A crystal with a chosen longitudinal speed of sound among crystals that contain gallium

The task is to find which of 14 crystals that contain gallium has a longitudinal speed of sound of 5.468 km/s, to within 0.200 km/s. We work through the candidates one by one. The calculations use SG4 in VASP 6.6.1. We already know the mean atomic mass for all candidates. The table shows these values.

\begin{tabular}{lrr}
\hline
candidate & structure & mean atomic mass (u) \\
\hline
Sc2GaCu & P4/mmm & 55.80 \\
GaAgHg2Te4 & I-42m & 136.15 \\
Sc2ZnGa & P4/mmm & 56.25 \\
Zn2GaAgTe4 & I-42m & 102.34 \\
Ga2In5Sb7 & R3m & 111.85 \\
Ga2TeSe2 & I4\_1md & 85.00 \\
Ga2TeS2 & I4\_1md & 66.23 \\
MgGa2O4 & spinel & 32.54 \\
Ga3CuP2Te2 & P-4m2 & 73.73 \\
Ga3CuP2S2 & P-4m2 & 49.85 \\
Al4GaAs3P2 & I-4m2 & 46.44 \\
Al4GaAs3N2 & I-4m2 & 43.04 \\
MgAlGaO4 & Imma & 26.43 \\
GaHgSbTe & R3m & 129.92 \\
\hline
\end{tabular}

For crystals that contain gallium, earlier results show that the mean atomic mass and the longitudinal speed of sound mostly move in opposite ways. So a higher mean atomic mass points to a lower longitudinal speed of sound. I chose candidates with this in mind.

We start with Ga2In5Sb7. The result is 3.572 km/s. That value is too low. We move to a lower mean atomic mass and take Ga3CuP2Te2, whose mean atomic mass is 73.73 u. The result is 4.675 km/s. Fitting a straight line to the last two results, we expect the target at a mean atomic mass of about 46.32 u. The best match left is Al4GaAs3P2, with 46.44 u. This gives 6.138 km/s. A straight line through the last two results puts the target at a mean atomic mass of about 58.94 u. Of the crystals left, Sc2ZnGa comes closest, at 56.25 u. It gives 5.400 km/s. The value is close enough to 5.468 km/s. This crystal is the answer.